Which biaxial strain in the (0001) plane gives MoS2 (P6_3/mmc) the wanted effective electron mass

At which biaxial strain in the (0001) plane does the effective electron mass of MoS2 (P6_3/mmc) come to 0.628 mₑ, within 0.005 mₑ? This was answered with PBE+D3(BJ) calculations in GPAW. Runs were possible only at -1, 0, +1 and +2 %.

Run 1 was made at -1 % and gave 0.545 mₑ. The search opened at an extreme setting. The value there was under the target, so the next run moved inward to +1 %, which yielded 0.627 mₑ. As this lay within the tolerance, the search stopped here, having used two runs.